## Screening crystals of three elements for a target shear modulus

We sought, among 10 crystals of three elements, a crystal with a shear modulus of 57.3 GPa to within 4.0 GPa. Candidates were calculated one after another with PET-OMat-S using UPET. Values of the mean nearest-neighbour distance from earlier calculations are collected for all candidates in the following table.

```
candidate  structure  mean nearest-neighbour distance (Å)
SiGe6Sn5        P31m                               2.5762
TaNbGe        I4/mmm                               2.6768
CoSnPb          Ima2                               2.7830
Ta3NiC4         Immm                               1.8842
HfTaB4          Immm                               2.0219
TiAl2Ni3       P-3m1                               2.5221
Ta3VP4          Pmm2                               2.4817
NbAlBi            Cc                               2.8275
FeCo8Ni         P3m1                               2.4637
In4CuAu         I422                               2.8845
```

Earlier results for crystals of three elements show that those with a larger mean nearest-neighbour distance mostly have a lower shear modulus. This trend was used to guide the choice among the candidates. The first candidate, FeCo8Ni, gives a shear modulus of 86.9 GPa. To lower the result, we selected a crystal with a larger mean nearest-neighbour distance: SiGe6Sn5, at 2.5762 Å. Its calculation yields 33.1 GPa. A straight line through the two most recent results meets the target at a mean nearest-neighbour distance near 2.5256 Å. The nearest remaining candidate, TiAl2Ni3 with 2.5221 Å, gives 58.8 GPa. With the tolerance met, this crystal is identified as the one sought.